# Search over biaxial strain in the (0001) plane for a target density of LaGaO3 (R-3c)

At which biaxial strain in the (0001) plane does the density of LaGaO3 (R-3c) reach 7.12 g/cm³, within 0.02 g/cm³? This is determined by calculations with r2SCAN in the unnamed code. Runs are possible only at the following settings: 0, +1.2, +2.4 and +3.6 %.

The search begins at 0 %, which gives 7.23 g/cm³.

The value so far is too high. Since stretching a crystal usually lowers its density, the next setting was taken on the side this indicates: +2.4 %, which gave 6.99 g/cm³.

The linear estimate is about +1.1 %. Nearest setting: +1.2 %. Result: 7.11 g/cm³.

This is within the tolerance, and the search ends.